Which of 9 sheets that contain bromine has a maximum atomic spin moment of 2.554 μB, within 0.080 μB? The candidates were calculated one at a time with rVV10 in the unnamed plane-wave code to answer this.

Previous calculations supply the mean nearest-neighbour distance for all candidates, listed in the table that follows.

| candidate | form | mean nearest-neighbour distance (Å) |
|---|---|---|
| CrCoS2Br2 | single layer | 2.38 |
| CrCuBr4 | single layer | 2.56 |
| CrSBr | single layer | 2.45 |
| CdFeBr4 | single layer | 2.69 |
| GaNiS2Br2 | 2 layers | 2.40 |
| MnNiBr2Cl2 | single layer | 2.52 |
| FeBr2 | single layer | 2.64 |
| NiBr2 | 3 layers | 2.57 |
| MnFePBr | 2 layers | 2.34 |

Among sheets that contain bromine, a larger mean nearest-neighbour distance has mostly gone along with a larger maximum atomic spin moment in earlier results, which served as a guide in this search. The search begins with CrCuBr4, which gives a maximum atomic spin moment of 2.869 μB. To bring the value down, the search moves to a smaller mean nearest-neighbour distance and takes MnNiBr2Cl2 (2.52 Å), which gives 4.320 μB. The value for MnNiBr2Cl2 runs counter to the rule of thumb and moves away from the target, so the mean nearest-neighbour distance alone does not settle the matter, and the search continues. Being too high, the result leads to MnFePBr, a candidate with a smaller mean nearest-neighbour distance of 2.34 Å. Its calculation gives 2.458 μB. A linear estimate from the two latest results places the target near a mean nearest-neighbour distance of 2.35 Å, so CrCoS2Br2, whose mean nearest-neighbour distance of 2.38 Å is the closest among those remaining, is next. It gives 2.571 μB. That matches 2.554 μB within the tolerance, so this crystal is the one being looked for.